## Finding the pressure at which Pt (fcc) reaches a set lattice parameter a

Question: which pressure gives Pt (fcc) a lattice parameter a of 3.949 Å, within 0.001 Å? It is answered by runs with PBE in Quantum ESPRESSO 7.5. Results can be obtained for 0, 1.5, 3 and 6 GPa, and for no other settings.

To begin, 1.5 GPa is tried, giving 3.957 Å.
So far the result is too high, and pressure usually shortens the lattice parameters. This points to 6 GPa as the next setting. It gives 3.935 Å.
From the last two runs, a linear estimate gives about 3.1 GPa. Of the settings available, 3 GPa is nearest: 3.949 Å.
This is within the tolerance, so the search ends here.